For SiSn (Imm2), I searched for the strain along [100] under uniaxial stress that sets its volume per atom to 27.619 Å³, within 0.030 Å³, using PET-OMat-S in UPET. I could only run the calculations at -2, -1, 0, +1 and +2 %, so the answer has to come from those settings.

I began with 0 %, which gives 27.862 Å³. So far the value was too high. It is well established that stretching a crystal usually gives it more volume, so the next setting to try was -2 %, and it gave 27.565 Å³. -2 % and 0 % lie on either side of the target, so -1 % is the natural next step. It gives 27.710 Å³. In the end no setting did the job. -2 % and -1 % are neighbours in the range, and the target of 27.619 Å³ lies between their results, but neither lands within the tolerance. The closer of the two is -2 %, with 27.565 Å³. A straight line between them would reach the target at about -1.6 %.